Using UPET 0.3.1 with PET-OMAD-S, I determine which of 12 crystals of space group Imm2 has a transverse speed of sound of 4.162 km/s, to within 0.090 km/s, by calculating one candidate after another.

Earlier calculations give the following mean nearest-neighbour distance for the candidates.

```
candidate    mean nearest-neighbour distance (Å)
AlIn2SbAs2                                 2.597
W5MoN6                                     2.169
Si4Ge5Sn                                   2.416
MgCd4Te3Se2                                2.720
NbW2Mo                                     2.733
In5Sb3As2                                  2.697
Ga3As2P                                    2.387
Ga2BAs2P                                   2.175
Si3Ge2Sn                                   2.429
Ti2MoCN2                                   2.092
Ti2WCN2                                    2.088
Si4Ge4SnC                                  2.299
```

Guide for the search: among crystals of space group Imm2, earlier results show that a larger mean nearest-neighbour distance mostly comes with a lower transverse speed of sound.

For the first candidate, Ga2BAs2P, the result is 3.286 km/s.

With the result below the target, I go to a smaller mean nearest-neighbour distance and calculate Ti2WCN2 (2.088 Å). It gives 4.212 km/s.

With this crystal the target is met, and I end the search after two runs.